We look for the strain along a shortest lattice vector under uniaxial stress that brings the band gap of WMoS4 (single layer) to 1.66 eV, within 0.01 eV, using PBE calculations in VASP. Each candidate setting must come from this list: -1.5, -0.75, 0, +0.75 and +1.5 %.

We start at +1.5 % and obtain 1.60 eV.
No setting lies past the first one, and that first run gives a value that is too low. The search therefore turns to the remaining side and tries +0.75 %, which produces 1.67 eV.
That meets the target of 1.66 eV within the tolerance, so no further runs are needed.
Interpolating between the runs, exactly 1.66 eV would fall at about +0.857 %.